## Selection from crystals of space group I-42d by minimum direct gap

Among 13 crystals of space group I-42d, the aim is a minimum direct gap of 4.942 eV (tolerance 0.100 eV). Candidates are calculated one by one using HSE06 in VASP. These calculations start from structures relaxed with r2SCAN.

Each candidate's mean atomic mass, known in advance, is given in the table.

\begin{tabular}{lr}
\hline
candidate & mean atomic mass (u) \\
\hline
InAuS2 & 94.0 \\
MgSiN2 & 20.1 \\
ZnBeS2 & 34.6 \\
MgZnS2 & 38.5 \\
AlInAs2 & 72.9 \\
BeSiN2 & 16.3 \\
InAgS2 & 71.7 \\
MgSiAs2 & 50.6 \\
NaBO2 & 16.4 \\
CdSiAs2 & 72.6 \\
MgSiP2 & 28.6 \\
CaLa2S4 & 63.7 \\
CdSiP2 & 50.6 \\
\hline
\end{tabular}

Earlier results for crystals of space group I-42d show that a higher mean atomic mass mostly goes with a smaller minimum direct gap, which guides the choice of candidates. First, MgZnS2 is calculated, yielding 3.943 eV. The value is too low. Next comes MgSiP2, with a lower mean atomic mass of 28.6 u, giving 2.013 eV. Against expectation, the value for MgSiP2 moved away from the target, showing that mean atomic mass is not all that counts. To raise the result, the search moves to a lower mean atomic mass with BeSiN2 (16.3 u), which gives 4.888 eV. With the target of 4.942 eV met, this crystal is the one sought, found after three runs.